Which of the crystals of three elements has the desired density?

Calculations with PBEsol in the unnamed plane-wave code are used to identify which of 11 crystals of three elements reaches a density of 6.22 g/cm³, within 0.30 g/cm³, by taking the candidates one at a time.

For each candidate, the mean atomic mass is known in advance, as shown in the following table.

| candidate | mean atomic mass (u) |
|---|---|
| Ta2WGe3 (Cmcm) | 127 |
| ZnCd5O6 (Amm2) | 60 |
| Nb2SeC (Imm2) | 69 |
| Mg3CdTe4 (P-4m2) | 87 |
| Sc2TeSe (R-3m) | 74 |
| NiSiGe (P4/nmm) | 53 |
| FeRh2Se4 (P-1) | 83 |
| WSiGe (Cm) | 95 |
| AlCuRh (half-Heusler) | 64 |
| SrCa2F6 (P-3m1) | 31 |
| TiNbCu2 (P-6m2) | 67 |

Since earlier results for crystals of three elements show that a higher mean atomic mass mostly goes with a higher density, the mean atomic mass of each candidate serves as a guide in choosing which one to try.

Our first calculation is for Nb2SeC, and it returns a density of 8.08 g/cm³. That result is too high, so a crystal with a lower mean atomic mass comes next: ZnCd5O6, whose mean atomic mass is 60 u. It gives 6.90 g/cm³. A linear estimate from the last two results places the target at a mean atomic mass of roughly 55 u. Among those left, NiSiGe, with 53 u, is nearest, and its result is 6.25 g/cm³. With that, the search is over, since this crystal matches the target within the tolerance after three runs.